Calculations with PBE+D3(BJ) in VASP determine at which strain along [001] under uniaxial stress the volume per atom of CuSnO2 (P4mm) reaches 15.481 Å³ within 0.030 Å³. The accessible settings are limited to 0, +1.5, +3 and +4.5 %.

Starting at +3 %, the result is 15.654 Å³.

The result is too high. It is known that stretching a crystal usually gives it more volume, which points to +1.5 %. The run at +1.5 % gives 15.474 Å³.

This lies within tolerance, so the search stops after two runs.